Al2GaInO6 (R3): finding the right biaxial strain in the (0001) plane for a target volume per atom

Looking for the biaxial strain in the (0001) plane that puts the volume per atom of Al2GaInO6 (R3) at 10.01 Å³ to within 0.02 Å³, using PBEsol calculations in VASP 6.6.1. The available settings are limited to -1.5, -0.75, 0, +0.75 and +1.5 %, and the answer must be sought among these.

Starting point 0 %, result 9.82 Å³.

The value so far is too low. Since stretching a crystal usually gives it more volume, the next run uses +1.5 %, which gives 10.01 Å³. Close enough to 10.01 Å³, so we're done.